The share of Ga replaced by Al at which Ga5InN6 (Cm) reaches a target bulk modulus

The aim of this experiment is to find the share of Ga replaced by Al at which Ga5InN6 (Cm) has a bulk modulus of 177.0 GPa, with a tolerance of 0.5 GPa. The runs use PBEsol in the unnamed plane-wave code. The possible settings for a run are limited to 0, 20, 60, 80 and 100 %, so the answer has to be found among these values.

We begin at 60 %, which yields 183.8 GPa. The value lies above the target, and a single point does not tell the direction, so we try 80 % next and obtain 185.8 GPa. Since the step led away from the target, the direction is reversed and 20 % is tried. It yields 179.0 GPa. The last two runs, joined by a straight line, point to roughly 2 %. The closest setting that can be used is 0 %, and it yields 176.9 GPa. The deviation from the target is now within the tolerance. The search therefore ends after four runs.

Each run mentioned above appears once in the table below, in the order of execution.

| share replaced (%) | bulk modulus (GPa) |
|---|---|
| 60 | 183.8 |
| 80 | 185.8 |
| 20 | 179.0 |
| 0 | 176.9 |